## Identifying a crystal with a specified formation energy among crystals that contain cadmium

A search was undertaken among 8 crystals that contain cadmium for a formation energy of -0.5348 eV/atom, within 0.0500 eV/atom. Candidates are treated individually, with PBE in the unnamed code.

The mean nearest-neighbour distance of each candidate is known from earlier calculations and is listed below.

```
candidate	structure	mean nearest-neighbour distance (Å)
Ba4ZnCd3Se4O4	Pm	2.39
Ga2CdO4	spinel	2.06
Zn3CdTe2S2	Cmm2	2.50
CdPbTe2	R-3m	3.13
Cd2SiSnO6	R3	1.94
MgCd2GeO4	P3m1	2.05
CdHg3SeS3	Amm2	2.60
Be4CdCu	F-43m	2.35
```

Within crystals that contain cadmium, earlier results suggest that the formation energy is mostly higher where the mean nearest-neighbour distance is larger. The candidates are chosen with this in mind.

The first candidate is MgCd2GeO4, whose formation energy comes out as -1.3216 eV/atom. The result lies below the target. Accordingly, Zn3CdTe2S2 was selected, whose mean nearest-neighbour distance of 2.50 Å is larger. Its calculation yielded -0.5550 eV/atom. As this agrees with the target of -0.5348 eV/atom, the crystal in question is the one sought, found after two runs.